### Adjusting biaxial strain in its plane to reach a target ionisation energy for GeSnSe2 (single layer)

The aim is to find the biaxial strain in its plane at which the ionisation energy of GeSnSe2 (single layer) reaches 5.116 eV, within 0.020 eV. This is determined with rev-vdW-DF2 calculations in Quantum ESPRESSO. Runs are available at 0, +1.2, +2.4 and +3.6 % and at no intermediate or further settings.

A first run at +2.4 % results in 5.244 eV. This is too high. Since one run does not show which direction to go, a second run is made at 0 %. It gives 5.000 eV. A linear estimate from the last two results gives about +1.1 %. The closest setting that can be used is +1.2 %, and it gives 5.122 eV. This meets the target within the tolerance. The search stops here, with three runs made in total.